The density of crystals of four elements: a search for a given value

The question was which of 10 crystals of four elements had a density of 5.3 g/cm³, within 0.2 g/cm³. The density was calculated for one candidate at a time with PBE in SIESTA 5.4.2. The table below gives the mean atomic mass of every candidate, which was known beforehand.

```
candidate          mean atomic mass (u)
NaFeNiAs2 (I-4m2)                  57.5
CoNiRu2Si8 (P2/m)                  45.4
Hf2Si2PCl (P4mm)                   79.9
Al5Ni2Cu2Ir (Cm)                   57.2
MgZnAl4O8 (F-43m)                  23.3
BaHf2PbO6 (Pmm2)                   79.8
Al4SbAs2N (Pm)                     49.2
Sr2BIN2 (R-3m)                     56.8
TiNbV2Si8 (Pmm2)                   38.9
MgZnCu2O4 (P3m1)                   35.1
```

The choice was guided by earlier results for crystals of four elements, in which a higher mean atomic mass mostly went with a higher density. The calculation for MgZnCu2O4, the first candidate, gave 4.8 g/cm³. As the result lay below the target, CoNiRu2Si8 was taken next for its higher mean atomic mass of 45.4 u, and it gave 5.3 g/cm³. The search was complete when CoNiRu2Si8 gave 5.3 g/cm³, meeting the target of 5.3 g/cm³ after two runs.